The target is an in-plane stress of 9.852 GPa for MnCo2Si (Heusler), within 1.000 GPa. We calculate with PBEsol in VASP 6.6.1 to locate the biaxial strain in the (111) plane that gives it. Runs are available at -2, -1, +1 and +2 % and at no other setting.

At -2 %, the first calculation yields -11.058 GPa.

With the value too low, the study turns to the side that the physics favours, because more stretching needs more tensile stress. It runs -1 % and obtains -5.331 GPa.

A straight line through the last two runs reaches the target at about +1.7 %. The nearest available setting, +2 %, gives 9.442 GPa.

That meets the target of 9.852 GPa within the tolerance, and the search stops after three runs.